We look for the share of Pb replaced by Sn that brings the volume per atom of LaPb3 (Cu3Au type) to 26.6 Å³. A deviation of 0.1 Å³ is allowed. The method is PET-OMAD-S, in UPET 0.3.1. The choice of setting is limited to 0, 33.3, 66.7 and 100 %.

At 0 %, the first run gives 29.5 Å³. Run one used an end setting and came out too high. That leaves settings on one side only. Next is 33.3 %, which gives 28.6 Å³. The last step helped, but more is needed. So the next run is at 66.7 %. It gives 27.6 Å³. The direction was right, but the step was too short. So we go on to 100 %. The result is 26.6 Å³. That is close enough. The search took four runs.